To find the biaxial strain in the (111) plane that gives BeO (zinc blende) a minimum direct gap of 9.754 eV within 0.030 eV, I ran PBE0@PBE calculations in GPAW. The crystal structures had been relaxed with PBE before these calculations. Runs are possible only at -1.6, -0.8, 0, +0.8 and +1.6 %.

Run one, at 0 %: 9.928 eV. That is too high, and one run does not show which way to go, so the second run is at +1.6 %. It gives 9.556 eV.

Drawing a straight line through the last two results puts the target near +0.75 %. I ran the nearest setting, +0.8 %, and got 9.741 eV. That is within the tolerance of the target, so the search ends here.